Share of Mo replaced by W as a means of setting the electron affinity of MoTe2 (single layer)

The aim is to find the share of Mo replaced by W at which MoTe2 (single layer) has an electron affinity of 3.37 eV, to within 0.02 eV. Calculations were carried out with HSE06 in VASP. The geometries were taken from an earlier relaxation performed with PBEsol. Calculations are available only at 0, 33.3, 66.7 and 100 %.

A first calculation at 100 % gives a value of 3.30 eV. The value from the first run, taken at an end of the range, was too low. Since the search cannot go further in that direction, it proceeds to 66.7 %, where the value is 3.41 eV. The results for 66.7 % and 100 %, which are neighbours among the available settings, lie on opposite sides of 3.37 eV, and neither is within the tolerance. The closest result is that of 66.7 %, namely 3.41 eV. Drawing a straight line between the two results, the target is met at about 79 %.